The question is at which biaxial strain in the (0001) plane the band gap of GaInP2 (P3m1) reaches 0.62 eV, to within 0.03 eV. Calculations with VASP 6.6.1 at the r2SCAN level are used to answer it. Calculations are, however, available only at -3, -1.5, 0, +1.5 and +3 %, so the answer must be drawn from these settings alone.

At 0 %, the calculation yields 0.86 eV.

To learn how the value responds, a second calculation is carried out at -1.5 %, the first having come out too high. It yields 1.02 eV.

The change moved the value away from the target, and +3 %, on the opposite side, is tried next. This yields 0.56 eV.

Since 0 % and +3 % bracket the target, +1.5 %, lying between them, is tried next and yields 0.70 eV.

Between the neighbouring settings +1.5 % and +3 % the result passes through the target of 0.62 eV, but neither setting brings it within the tolerance. The nearest result is that of +3 %, namely 0.56 eV. Interpolating linearly, the target would be reached at approximately +2.4 %.